Goal: among 13 films that contain tin, find one with a work function of 4.947 eV (tolerance 0.040 eV). Each candidate is calculated separately in VASP 6.6.1 at the PBE level. From previous calculations, the mean nearest-neighbour distance of each candidate is listed below.

```json
[
  {"candidate": "SnTeS(001)", "crystal structure": "F-43m", "film": "11.3 Å", "mean nearest-neighbour distance (Å)": 2.695},
  {"candidate": "PtSn4(110)", "crystal structure": "Ccce", "film": "8.5 Å", "mean nearest-neighbour distance (Å)": 2.729},
  {"candidate": "CeSn3(111)", "crystal structure": "Cu3Au type", "film": "10.9 Å", "mean nearest-neighbour distance (Å)": 3.233},
  {"candidate": "In2SnBi3(100)", "crystal structure": "–", "film": "9 Å, In at the surface", "mean nearest-neighbour distance (Å)": 3.156},
  {"candidate": "NiAgSn2(10-10)", "crystal structure": "P-3m1", "film": "10.8 Å", "mean nearest-neighbour distance (Å)": 2.629},
  {"candidate": "AuSn2Pb2(100)", "crystal structure": "Aea2", "film": "10.4 Å", "mean nearest-neighbour distance (Å)": 2.870},
  {"candidate": "Si5SnC2(010)", "crystal structure": "Cm", "film": "8.9 Å", "mean nearest-neighbour distance (Å)": 2.024},
  {"candidate": "Cu2AgSn(010)", "crystal structure": "P2_1/m", "film": "8.9 Å", "mean nearest-neighbour distance (Å)": 2.669},
  {"candidate": "Si3SnC4(11-20)", "crystal structure": "R3m", "film": "4.8 Å", "mean nearest-neighbour distance (Å)": 1.864},
  {"candidate": "Ni3CuSn2(001)", "crystal structure": "Immm", "film": "12.8 Å", "mean nearest-neighbour distance (Å)": 2.545},
  {"candidate": "AuPdSn2(10-10)", "crystal structure": "P-3m1", "film": "14.7 Å", "mean nearest-neighbour distance (Å)": 2.760},
  {"candidate": "MnNi2Sn(110)", "crystal structure": "Heusler", "film": "6.4 Å", "mean nearest-neighbour distance (Å)": 2.554},
  {"candidate": "ZnNiSn2(10-10)", "crystal structure": "P-3m1", "film": "7.3 Å", "mean nearest-neighbour distance (Å)": 2.564}
]
```

Among films that contain tin, a larger mean nearest-neighbour distance mostly goes with a smaller work function, according to earlier results. The choice follows this.

First candidate: MnNi2Sn(110), with a work function of 4.487 eV.

The result is below target. Next comes Si5SnC2(010), whose mean nearest-neighbour distance is smaller at 2.024 Å, and it gives 4.730 eV.

To bring the value up, Si3SnC4(11-20) is chosen (mean nearest-neighbour distance 1.864 Å, smaller). Result: 4.945 eV.

That matches. Search done after three runs.